# Which of the crystals of space group Imm2 has the wanted minimum direct gap

The task is to pick from 8 crystals of space group Imm2 one whose minimum direct gap is 2.496 eV, to within 0.050 eV. I run PBEsol+D3 calculations in SIESTA for one candidate after another. Here is the volume per atom of each candidate as known from earlier calculations.

```
candidate	volume per atom (Å³)
NaNO2	12.877
In3AsP2	26.299
Zn4CdSe4S	22.624
Mg4CdSe4S	25.537
Ga3AsP2	20.977
Al3AsP2	21.221
KNO2	17.877
LiNO2	9.823
```

Among crystals of space group Imm2, a larger volume per atom has mostly gone with a smaller minimum direct gap in earlier results, and this guides my choice.

I begin with In3AsP2 and get a minimum direct gap of 0.359 eV.

The result is below the target. Next I try NaNO2, whose volume per atom is smaller (12.877 Å³), and obtain 2.481 eV.

This is the crystal I was looking for, found after two runs.